## On the strain along [11-20] under uniaxial stress needed for a given transverse strain in HfTiCN (R-3m)

For HfTiCN (R-3m), the aim is a transverse strain of 0.220 %, within 0.040 %, and the strain along [11-20] under uniaxial stress needed for it is sought through calculations with PBEsol in the unnamed plane-wave code. Runs could be performed at -2, -1, +1 and +2 % and at no other settings.

Starting at +2 %, the value obtained is -0.423 %.

The value so far was too low. Since a crystal that is stretched in one direction usually shrinks across it, the next run moved to +1 %, which gave -0.215 %.

By a linear estimate from the last two runs, the target lies at about -1.1 %. At -1 %, the nearest setting available, the value is 0.221 %.

That result is within the tolerance, and no further runs were needed.